### Screening of crystals that contain bismuth for a specified formation energy

Among 10 crystals that contain bismuth, the crystal with a formation energy of −1.566 eV/atom, within 0.100 eV/atom, was searched for by calculating candidates individually with r2SCAN in VASP 6.6.1.

The mean nearest-neighbour distance of each candidate, as obtained in earlier calculations, appears in the table below.

| candidate | structure | mean nearest-neighbour distance (Å) |
|---|---|---|
| AgBi3As2Te2 | P-4m2 | 2.851 |
| Ba2BiSbO6 | C2/m | 2.180 |
| LaAl4Bi3O12 | Im-3m | 2.038 |
| Li6BiSb | P4/mmm | 2.849 |
| Na3BiO4 | P2/c | 2.189 |
| Ba2Pd4Bi3As | I4mm | 2.832 |
| BiTe | P6_3/mmc | 3.136 |
| Ge2BiSbTe5 | Cm | 2.818 |
| Cd3Bi2 | Pn-3m | 3.008 |
| Cs3BiAs2F18 | P-3 | 1.988 |

In previous work on crystals that contain bismuth, crystals with a larger mean nearest-neighbour distance were found for the most part to have a higher formation energy. This observation informed the order in which candidates were examined.

Ge2BiSbTe5 was calculated first, with a formation energy of −0.074 eV/atom.

To lower the value, a candidate with a smaller mean nearest-neighbour distance was selected. Na3BiO4, with 2.189 Å, gave −1.568 eV/atom.

As the value lies within the tolerance, this is the crystal sought, found after two runs.